The goal is the biaxial strain in the (0001) plane that brings the band gap of Al2SbAs (R3m) to 0.941 eV, with a tolerance of 0.007 eV. The runs use mBJ in VASP. Before these calculations, we relax all crystal structures with PBE. For this question, the workflow performs runs at -1.5, 0, +0.75 and +1.5 % and at no intermediate setting.

Starting at 0 %, the calculation gives 1.027 eV. This is too high, and one run does not show which way to move, so the second run goes to +0.75 %. It gives 0.987 eV.

The last two runs, joined by a straight line, point to roughly +1.61 %. At +1.5 %, the nearest available setting, the result is 0.945 eV. With the result inside the tolerance around the target of 0.941 eV, the search finishes after three runs.